The question is which of 14 crystals that contain zirconium has a formation energy of −1.598 eV/atom, within 0.090 eV/atom. The formation energy is calculated with PBE in the unnamed code, one candidate after the other.

Earlier calculations provide the mean nearest-neighbour distance for all candidates, as listed here.

```
candidate	mean nearest-neighbour distance (Å)
Zr3Ta2C5 (R-3m)	2.284
ZrHf3Si4S4 (I4mm)	2.603
ZrHf3N4 (Imm2)	2.274
ZrTiO4 (Pmmn)	1.985
ZrHfTiGeO8 (I-4)	1.881
ZrSi2SnC2 (Imm2)	2.089
ZrAu2 (I4/mmm)	2.931
ZrTi6MoS16 (Immm)	2.381
Zr3Si3N8 (P-6)	1.843
ZrTiPb2O6 (Pmm2)	2.039
ZrTiN2O (Cc)	1.966
ZrWSb2O2 (Cm)	2.239
ZrNbC2 (P4/mmm)	2.290
Sr2ZrSnO6 (P4/mcc)	2.194
```

For crystals that contain zirconium, earlier results link the two properties. Those with a larger mean nearest-neighbour distance mostly have a higher formation energy. The next candidate is chosen on this basis.

We start with ZrHfTiGeO8. It gives −2.880 eV/atom. This falls short. The next candidate, ZrHf3N4, has a larger mean nearest-neighbour distance of 2.274 Å. Its result is −1.647 eV/atom. This crystal meets the target of −1.598 eV/atom. The search ends here.